## Selecting from crystals of two elements a crystal with a required band gap

Which of 14 crystals of two elements has a band gap of 0.879 eV, within 0.200 eV? To find out, the band gap was calculated for one candidate after another with TASK in VASP. The geometries come from an earlier relaxation with r2SCAN+rVV10.

For each candidate, the known mean atomic mass is shown in the table below.

\begin{tabular}{lr}
\hline
candidate & mean atomic mass (u) \\
\hline
As2Se3 (Pnma) & 77.4 \\
MoTe2 (P6\_3/mmc) & 117.0 \\
CaO (rock salt) & 28.0 \\
PbO (P6\_3mc) & 111.6 \\
Sb2Se3 (Pnma) & 96.1 \\
HgS (rock salt) & 116.3 \\
CdO (rock salt) & 64.2 \\
PbSe (P4/nmm) & 143.1 \\
WTe2 (P6\_3/mmc) & 146.3 \\
PbO (P4/nmm) & 111.6 \\
PbS (P4/nmm) & 119.6 \\
MoO3 (P2\_1/m) & 36.0 \\
BN (P6\_3/mmc) & 12.4 \\
MgC2 (rutile) & 16.1 \\
\hline
\end{tabular}

Among crystals of two elements, previous results show that the band gap is mostly smaller where the mean atomic mass is higher, so the choice was guided by the mean atomic mass.

First, PbS was calculated, and the result is 1.450 eV. The value is above the target, so the next candidate has a higher mean atomic mass. This is PbSe (143.1 u), which gives 0.981 eV. As this falls within the tolerance, this crystal is the one sought, and no further crystals were examined.